Crystals of space group P3m1: screening by shear modulus

Goal: find, among 9 crystals of space group P3m1, a crystal whose shear modulus is 28.4 GPa within 0.6 GPa. Calculations use PET-MAD-S 1.6+D3(BJ) in UPET, one candidate at a time. Earlier calculations already give the mean nearest-neighbour distance of every candidate, listed below.

```
candidate,mean nearest-neighbour distance (Å)
Cd2TeS,2.606
Zn2PBr,2.351
GaAlN2,1.904
CuBiSbCl,2.551
Cd6SeS5,2.540
Hg2TeS,2.621
Al3Ga5S8,2.320
Hg3SeS2,2.581
Zn4Hg4Te5S3,2.556
```

For crystals of space group P3m1, past results show a larger mean nearest-neighbour distance usually together with a lower shear modulus. Candidates are picked accordingly.

Starting with Zn2PBr, the result is 17.7 GPa. The result lies below the target, so the search moves to a smaller mean nearest-neighbour distance. Al3Ga5S8, at 2.320 Å, gives 21.5 GPa. Below target, so the next pick is GaAlN2, whose mean nearest-neighbour distance, 1.904 Å, is smaller. Result: 118.3 GPa. Result of this search: none. From the three runs and the rule that steered them, the wanted crystal should have a mean nearest-neighbour distance of at least 1.904 Å and at most 2.320 Å. Checking the untried candidates turned up none in that range. Of the results obtained, the closest was Al3Ga5S8's, 21.5 GPa.